Which of 10 platinum-doped crystals has a change in volume per atom of 2.2 %, within 0.2 %? We calculated the change in volume per atom with PET-OMat-S in UPET, one candidate at a time.

Values of the distance to the site's neighbours from earlier calculations are collected for all candidates in the following table.

\begin{tabular}{lrrr}
\hline
candidate & crystal structure & defect & mean distance to neighbours (Å) \\
\hline
PbSe & rock salt & Pt-doped, cell of 32 atoms & 2.6893 \\
CoSi2 & R-3m & Pt-doped, −1\% biaxial strain in the (111) plane, cell of 24 atoms & 2.4602 \\
Cr3Fe3Ir2 & P-6m2 & Pt-doped, cell of 24 atoms & 2.6113 \\
ScCo2Si2 & I4/mmm & Pt-doped, cell of 25 atoms & 2.3725 \\
Cu8Ag3AuSn4 & Cm & Pt-doped, cell of 32 atoms & 2.8093 \\
ThNi2 & cubic Laves & Pt-doped, cell of 24 atoms & 2.6568 \\
Ba6Ni5O15 & R32 & Pt-doped, cell of 26 atoms & 2.0321 \\
Co2NiSi6 & I4/mmm & Pt-doped, cell of 36 atoms & 2.4723 \\
Li2MgSi & P-43m & Pt-doped, cell of 32 atoms & 2.5732 \\
ZrFe2 & cubic Laves & Pt-doped, cell of 24 atoms & 2.5798 \\
\hline
\end{tabular}

The choice of candidates was guided by earlier results for platinum-doped crystals, in which a larger distance to the site's neighbours mostly goes with a smaller change in volume per atom. The search started with Pt-doped ThNi2, whose change in volume per atom comes out as 1.6 %. As the result falls short of the target, we turned to a crystal with a smaller distance to the site's neighbours, namely Pt-doped ZrFe2 (2.5798 Å), which yields 1.3 %. Contrary to the rule of thumb, the result for Pt-doped ZrFe2 moved away from the target, indicating that the distance to the site's neighbours is not the only factor. With the value below the target, the search moved to Pt-doped Co2NiSi6, a crystal with a smaller distance to the site's neighbours (2.4723 Å), which gives 2.1 %. This agrees with the target of 2.2 % within the tolerance, so this crystal is the one sought, identified after three runs.